Out of 12 films with (001) faces, we wanted the one whose electron affinity is 3.991 eV, give or take 0.200 eV. Each candidate was calculated in turn with r2SCAN, using VASP 6.6.1. Before these calculations, the structures were relaxed with PBEsol, which is a different method from the one used for the values here. Here is the band gap of each candidate, taken from earlier calculations:

```
candidate       crystal structure                     film  band gap (eV)
OsSe2(001)                   Pa-3                   11.9 Å            0.3
Na3Ag2Cl5(001)                  –  14 Å, Ag at the surface            2.3
AlGaInN3(001)                P2_1                    9.8 Å            2.0
SiGeO4(001)               P-42_1m                   11.2 Å            1.5
CsI(001)                rock salt                   11.4 Å            4.6
LiGaO2(001)              I4_1/amd                    4.3 Å            1.5
PbSe(001)               rock salt                   15.3 Å            0.9
Li2CO3(001)                  C2/c                    8.4 Å            5.8
TiSiO4(001)                  P2_1                    4.8 Å            1.2
MgTa2O6(001)             P4_2/mnm                   18.4 Å            3.2
Ti3S2O4(001)                    –    7 Å, S at the surface            1.3
Rb2CaH4(001)                    –   15 Å, H at the surface            3.7
```

A helpful pattern from earlier work on films with (001) faces is that those with a larger band gap mostly have a smaller electron affinity. We can use that to decide which candidate to try.

The search begins with TiSiO4(001). Its electron affinity is 5.232 eV. This is more than the target, which points toward a larger band gap. Na3Ag2Cl5(001), with 2.3 eV, gives 3.705 eV. The last two results, joined by a straight line, reach the target at a band gap near 2.1 eV. AlGaInN3(001) is the nearest remaining candidate, at 2.0 eV, and comes out at 4.297 eV. So the search ends here with no hit. It is worth seeing how that conclusion is reached. The results and the guiding rule together say the wanted crystal should have a band gap between 2.0 eV and 2.3 eV, and when I checked the candidates we had not run yet, none of them fell between those values. The closest result was Na3Ag2Cl5(001)'s, at 3.705 eV.